Candidates: 13 crystals of four elements. Target minimum optical phonon frequency 165.30 cm⁻¹ ± 4.00 cm⁻¹. One calculation per candidate, PBEsol, Quantum ESPRESSO.

Candidates with their bulk modulus, as calculated before:

```
candidate   structure  bulk modulus (GPa)
Al2GaSb2As      I-4m2               59.00
Zn6Te3Se2S       P3m1               58.08
BaGaSnH          P3m1               41.94
Sc2AlInN4        Cmmm              209.31
Ba2ZrSnO6      P4/mmm              160.67
ZnCdTeSe          R3m               48.56
YScIn2N4         R-3m              182.76
KLaTi2O6       P4/mmm              189.90
InBPN          Pmc2_1              131.91
YSc2InN4         P4mm              181.60
Zr2HfTiN4      P4/mmm              278.08
BaTaSbO6        F-43m              190.81
Ca2MgSbN       P4/mmm               67.59
```

For crystals of four elements, earlier results give a trend: where the bulk modulus is higher, the minimum optical phonon frequency is mostly higher. The choice of candidates follows this.

Began with Al2GaSb2As, which gives 54.61 cm⁻¹. This is too low, so the next candidate has a higher bulk modulus: Zr2HfTiN4, with 278.08 GPa. It gives 166.76 cm⁻¹. This crystal fits. No further candidates checked.